To identify, among 11 crystals of three elements, a crystal with a mean nearest-neighbour distance of 2.493 Å to within 0.040 Å, PBEsol calculations in VASP are carried out for one candidate after another. The table below gives the mean atomic mass of each candidate, which is known in advance.

\begin{tabular}{lrr}
\hline
candidate & structure & mean atomic mass (u) \\
\hline
Co2PtRh & P3m1 & 104 \\
RbCdBr3 & P6\_3/mmc & 88 \\
HfNiSi2 & Pmn2\_1 & 73 \\
NbPdSi & P-62m & 76 \\
In6Sb5P & Pm & 111 \\
Sb4TeSe & P-3m1 & 116 \\
Al4Sb3As & I-42m & 69 \\
Ti3SnO8 & Cmmm & 33 \\
ZnIn2O4 & I4/mmm & 51 \\
ZnMoN2 & P6\_3/mmc & 47 \\
Ca6HfO8 & Fm-3m & 36 \\
\hline
\end{tabular}

In earlier results for crystals of three elements, the mean atomic masses and mean nearest-neighbour distances have mostly risen together, a higher mean atomic mass usually meaning a larger mean nearest-neighbour distance. The selection follows this pattern.

The first candidate is ZnMoN2, whose mean nearest-neighbour distance comes out at 2.122 Å.

The next candidate, NbPdSi, has a higher mean atomic mass, namely 76 u, since the last result was too low. Its value is 2.501 Å.

The target of 2.493 Å is matched to within the tolerance, and the search among the crystals stops here.